In this exercise, the density of states near the Fermi level of 8 crystals of space group R3 is calculated one at a time with PBE in GPAW until one comes within 0.04 states/eV per atom of 0.95 states/eV per atom. Before these calculations, the structures had been relaxed with another method, PBEsol. For every candidate, the mean atomic mass is already available:

| candidate | mean atomic mass (u) |
|---|---|
| Al4Pt3Ir | 111 |
| Al4Ni3Pt | 60 |
| Ta3V3GaGe | 105 |
| Zr3Nb3SnSb | 99 |
| Si7Ge | 34 |
| Ni4Si3Ge | 49 |
| Fe3RuSn4 | 93 |
| Co3PdSi4 | 49 |

In earlier results for crystals of space group R3, crystals with a higher mean atomic mass mostly show a higher density of states near the Fermi level. That is the rule used here to select candidates.

1. Starting with Si7Ge, the result is 0.10 states/eV per atom.
2. Since the result is too low, we pick a crystal with a higher mean atomic mass, namely Fe3RuSn4 (93 u), and get 0.94 states/eV per atom.

Since the result lies within the tolerance, the search is over and this crystal is the one sought.